Dependence of the minimum direct gap of ScGaIn2N4 (P3m1) on biaxial strain in the (0001) plane

The aim is to find the biaxial strain in the (0001) plane at which the minimum direct gap of ScGaIn2N4 (P3m1) reaches 1.753 eV, within 0.010 eV. This is determined by calculations with HSE06 in VASP. Before these calculations, the structures had been relaxed with PBE. Results may be obtained at -2.4, -1.2, 0, +1.2 and +2.4 %, but not at intermediate or other settings.

A first calculation at +1.2 % gives a value of 1.785 eV. With the value too high and the trend unknown, the next run is placed at +2.4 %, giving 1.736 eV. For +2.4 % the result was 1.736 eV, the closest obtained to the target of 1.753 eV. It nevertheless lies outside the tolerance, as does the result for the other neighbouring setting, and no setting between +1.2 % and +2.4 % is available. Linear interpolation between them gives about +2.0 %.